Target: a substitution energy of 4.65 eV ± 0.20 eV. Candidates: 11 germanium-doped crystals. Method: r2SCAN+rVV10, the unnamed code, one candidate per run.

Earlier calculations give the following values of change in volume per atom for the candidates.

```
candidate  crystal structure                      defect  change in volume (%)
Bi4Sb2Te9               C2/m  Ge-doped, cell of 30 atoms                 −1.71
ZrSiO4              I4_1/amd  Ge-doped, cell of 36 atoms                  1.29
ZnSe                wurtzite  Ge-doped, cell of 36 atoms                  1.87
Ti2GaN              P6_3/mmc  Ge-doped, cell of 32 atoms                 −0.26
SiC                     P3m1  Ge-doped, cell of 70 atoms                  2.30
WS2                 P6_3/mmc  Ge-doped, cell of 24 atoms                 −0.40
ZrS2               CdI2 type  Ge-doped, cell of 27 atoms                 −0.32
TaAl5Rh4              P4/mmm  Ge-doped, cell of 40 atoms                  0.24
InAg3             Cu3Au type  Ge-doped, cell of 32 atoms                 −0.44
Fe                       fcc  Ge-doped, cell of 27 atoms                 −0.40
Sr4SnO6                 R-3c  Ge-doped, cell of 44 atoms                 −1.48
```

Within germanium-doped crystals, the change in volume per atom and the substitution energy have so far tended to rise together, those with a larger change in volume per atom mostly having a higher substitution energy. This informs the selection.

The first candidate is Ge-doped ZrSiO4, and its substitution energy comes out at 3.98 eV. The result falls short of the target. The next candidate therefore has a larger change in volume per atom: Ge-doped ZnSe (1.87 %), which gives 2.37 eV. Ge-doped ZnSe does not follow the working rule: its result lies further from the target. The change in volume per atom cannot be the whole story, so the search proceeds. Since the value lies below the target, Ge-doped SiC is chosen for its larger change in volume per atom of 2.30 %. Its result is 4.57 eV. The crystal sought has thus been found, and the search is complete.